The task is to find, among 10 crystals of space group P6_3/mcm, one with a volume per atom of 35.0 Å³ within 0.7 Å³. Candidates are calculated one after another using r2SCAN in VASP. We already know the mean atomic mass of all the candidates. The values are listed below.

\begin{tabular}{lr}
\hline
candidate & mean atomic mass (u) \\
\hline
Zr5AuSn3 & 112.1 \\
Zr5GaSn3 & 98.0 \\
Nb5P6 & 59.1 \\
Zr5CuSn3 & 97.3 \\
La5Sn3Cl & 120.7 \\
Zr5AgSn3 & 102.2 \\
La5Bi3 & 165.2 \\
La5Sn3 & 131.3 \\
Zr5AlSn3 & 93.2 \\
Nb5Si3 & 68.6 \\
\hline
\end{tabular}

Earlier results for crystals of space group P6_3/mcm show that those with a higher mean atomic mass mostly have a larger volume per atom, and we use this to guide the choice. We start with Zr5AuSn3. Its volume per atom is calculated to be 21.8 Å³. Too low. A higher mean atomic mass should help, so La5Bi3 is next, with a mean atomic mass of 165.2 u. It gives 34.7 Å³. This crystal meets the requirement, so no further candidates need to be checked.